Looking for the biaxial strain in the (001) plane that gives In3As2P (Imm2) a minimum direct gap of 0.696 eV (within 0.003 eV). Using HSE06 in VASP 6.6.1. Note on geometry. Relaxed earlier with r2SCAN, a different method. Settings are limited to -1.6, -0.8, 0, +0.8 and +1.6 %. Other values cannot be run.

First calculation at 0 % gives 0.687 eV. Value too low so far. Direction unknown, so tried -1.6 %. Got 0.713 eV. By a straight line through the last two points, the target lies at about -0.55 %. The run at -0.8 %, the closest setting available, gives 0.702 eV. None of the settings gives a result within the tolerance. The target, 0.696 eV, lies between the results of the neighbours -0.8 % and 0 %. -0.8 % is nearest, with 0.702 eV. A straight line between them gives about -0.48 % at the target.